# Finding the number of layers that gives WMoS4 (Pmma) a chosen band gap

The question is which number of layers brings the band gap of WMoS4 (Pmma) to 2.20 eV, within 0.02 eV. Runs with PBE0@PBE in GPAW 26.7.0 are used to find it. The structures were not relaxed at the level used here. They were relaxed beforehand with PBE+D3(BJ). Only the settings 1, 2, 3 and 4 layers are accessible in the calculations.

Starting at 1 layer, the calculation returns 3.07 eV.

The first run was made at an extreme setting. Its result was too high. This left only the settings on one side as candidates. The next choice was 2 layers, which gave 2.46 eV.

The target has not yet been reached in this direction. Continuing to 3 layers gives 2.21 eV.

This value is within the tolerance. The search ends after three runs.

The runs described above are summarised below in chronological order.

| layers | band gap (eV) |
|---|---|
| 1 | 3.07 |
| 2 | 2.46 |
| 3 | 2.21 |